The question is which biaxial strain in the (001) plane brings the density of states near the Fermi level of TiAlPt2 (P4/mmm) to 0.53 states/eV per atom, within 0.01 states/eV per atom. Calculations with rev-vdW-DF2 in VASP answer it. Runs are possible only at -3, -2, -1 and 0 %.

Run one is at 0 %. It gives 0.73 states/eV per atom.
The first setting lay at the edge of the range. The resulting value was too high. The search could only continue in one direction. It continued with -1 %. The value there is 0.66 states/eV per atom.
The linear estimate from the last two runs is about -2.9 %. The closest setting on offer is -3 %. The result is 0.53 states/eV per atom.
This is within the tolerance. The search ends.